Which strain along [100] under uniaxial stress yields the wanted volume per atom for Sn3Pb4Te7 (C2/m)

Runs with PBE in VASP 6.6.1 search for the strain along [100] under uniaxial stress that brings the volume per atom of Sn3Pb4Te7 (C2/m) to 34.964 Å³, within 0.050 Å³. Runs are possible only at 0, +1, +2 and +3 %.

At 0 %, the first result is 34.349 Å³.

Current value: too low. It is known that stretching a crystal usually gives it more volume. Accordingly, +1 % comes next and gives 34.601 Å³.

Drawing a straight line through the last two results puts the target at about +2.4 %. The run at +2 %, the nearest setting, gives 34.855 Å³.

Right direction, too short a step. Moving on to +3 % gives 35.108 Å³.

Between +2 % and +3 %, two neighbouring settings, the result passes 34.964 Å³. Neither is close enough. +2 % is nearest, with 34.855 Å³. By a straight line, the target would be reached at about +2.4 %.